**Screening crystals of three elements for a specified formation energy**

Using PBE in VASP, we calculate the formation energy of 12 crystals of three elements one after the other until one reaches -2.6454 eV/atom within 0.1000 eV/atom. Earlier calculations give the mean nearest-neighbour distance of each candidate, as the following table lists.

```
candidate         structure  mean nearest-neighbour distance (Å)
Ti2NbSi6               C222                               2.5726
TiAlN2                  R3m                               1.9350
K2HCl                P4/mbm                               2.8980
KSbO2                  R-3m                               2.4920
LiPd2Sb             Heusler                               2.7578
CoRu5Mo2               Amm2                               2.6560
Hg4Te3S               P-4m2                               2.7905
Al3InO6                 R32                               1.9100
HfZnO3                  R3c                               2.0175
PbTiO3     cubic perovskite                               2.1488
Ta5WN6                 C2/m                               2.2266
In2SbAs                 R3m                               2.7309
```

For crystals of three elements, previous results indicate that mean nearest-neighbour distance and formation energy mostly rise together, so that a larger mean nearest-neighbour distance points to a higher formation energy. This serves as a guide in the search.

1. For PbTiO3, our first candidate, the calculation yields -2.3012 eV/atom.
2. The value lies above the target. We therefore choose HfZnO3, with a smaller mean nearest-neighbour distance of 2.0175 Å, and obtain -2.6458 eV/atom.

With this crystal the search reaches its goal. It takes two runs in all.